We look for the pressure at which GaBAsN (P-6m2) has a volume per atom of 16.35 Å³. A deviation of up to 0.07 Å³ is accepted. Each run is an r2SCAN+D3(BJ) calculation with the unnamed code. The list of possible settings is fixed: 0, 0.5, 1, 1.5 and 2 GPa. Runs at other settings are not possible.

Starting point: 0 GPa. This gives 17.50 Å³. The last result is too high. The relevant physics is that pressure lowers the volume per atom. 1 GPa lies on the side this suggests. Its result is 16.70 Å³.

The last two runs suggest, by a straight line, a setting of about 1.44 GPa. The closest we can use is 1.5 GPa. It gives 16.38 Å³. That is close enough to 16.35 Å³. We stop after three runs.